Using PBE in VASP, we will search for the pressure at which the volume per atom of NiSi2 (fluorite) comes to 13.189 Å³, allowing a deviation of 0.020 Å³. You cannot pick any value you like here. Runs are possible at 0, 1.5, 3 and 4.5 GPa, and at no other settings.

The first calculation, at 0 GPa, gives 13.450 Å³.

So far the value is too high. Since pressure lowers the volume per atom, the next setting should lie on the side this points to, so we try 1.5 GPa. It gives 13.312 Å³.

Using a straight line through the two latest results, the estimate is about 2.8 GPa. The closest setting we can use is 3 GPa, and it yields 13.182 Å³.

This result is close enough to the target of 13.189 Å³, and the search stops here after three runs.